# Which of the crystals of the NiAs type has the required minimum optical phonon frequency

Exercise: which of 9 crystals of the NiAs type has a minimum optical phonon frequency of 78.3 cm⁻¹, within 3.0 cm⁻¹? The minimum optical phonon frequency is calculated one candidate at a time with PET-OMAD-S in UPET.

For each candidate, the volume per atom from earlier calculations is:

| candidate | volume per atom (Å³) |
|---|---|
| NbAs | 17.27 |
| PtSn | 20.00 |
| CoBi | 17.98 |
| GaAs | 18.98 |
| CoSb | 16.26 |
| NbP | 15.56 |
| NbCu | 16.07 |
| CoAs | 13.30 |
| SiGe | 17.59 |

For crystals of the NiAs type, earlier results indicate that the minimum optical phonon frequency is mostly lower where the volume per atom is larger. The choice of candidates follows this trend.

For CoSb, the first candidate, the calculation gives 156.5 cm⁻¹.

This result is too high. A crystal with a larger volume per atom is tried next. That is PtSn, with a volume per atom of 20.00 Å³. It gives 79.4 cm⁻¹.

This is the required crystal. The search took two runs.